The question is at what share of Pd replaced by Cd the lattice parameter c of MgPd3 (I4/mmm) reaches 15.650 Å, to within 0.070 Å. It is answered by calculations with PBE in VASP. Runs can only be done at 0, 4.17, 8.33 and 16.67 %. Nothing in between is available.

We begin at 0 %, which gives 15.872 Å.

Value too high on the first run, at the limit of the range. With only one side left to try, 4.17 % is the obvious next step. It returns 15.689 Å. Inside the tolerance, so no further runs are needed. Two runs in all.